The task is to find the strain along [110] under uniaxial stress at which CeO2 (fluorite) has a transverse strain of −0.68 %, within 0.07 %. The runs use PBE in GPAW. The setting must be one of -2, -1, +1 and +2 %, as no other runs are possible.

At −1 %, the first run gives 0.36 %.

The value so far is too high. Since a crystal that is stretched in one direction usually shrinks across it, the next setting is +2 %, which gives −0.67 %. This is within the tolerance, so the search ends here.